### Finding the pressure that gives Li6BrF5 (P2/m) a chosen effective electron mass

Here the task is to find the pressure that brings the effective electron mass of Li6BrF5 (P2/m) to 0.801 mₑ, with a tolerance of 0.004 mₑ. The runs are done with PBE in VASP 6.6.1. Keep in mind that the only settings I am able to compute are 0, 2, 4 and 6 GPa.

My first calculation is at 2 GPa. It gives 0.758 mₑ. So far the result is too low, but one point alone does not show the direction. At 6 GPa I obtain 0.814 mₑ. With the target somewhere between the results at 2 GPa and 6 GPa, I choose 4 GPa next. There I get 0.803 mₑ. This is near enough to 0.801 mₑ, and the search is finished.